**Tuning the volume per atom of HfTiN2 (P4/mmm) by biaxial strain in the (001) plane**

This exercise finds the biaxial strain in the (001) plane giving HfTiN2 (P4/mmm) a volume per atom of 11.064 Å³, within 0.020 Å³. All runs are LAK calculations in VASP. The calculations can be set up for the following settings and no others: -1, 0, +1 and +2 %.

A first run at 0 % returns 10.887 Å³. So far the result is too low. We know that stretching a crystal usually gives it more volume. This points to +2 % as the next setting, which gives 11.219 Å³. The last two runs define a line that meets the target near +1.1 %. Running at +1 %, the nearest setting, gives 11.052 Å³. The result lies within the tolerance, and the target of 11.064 Å³ is met after three runs.

All runs from this section are collected in the following table in the order they were carried out.

```
strain (%)  volume per atom (Å³)
0                         10.887
2                         11.219
1                         11.052
```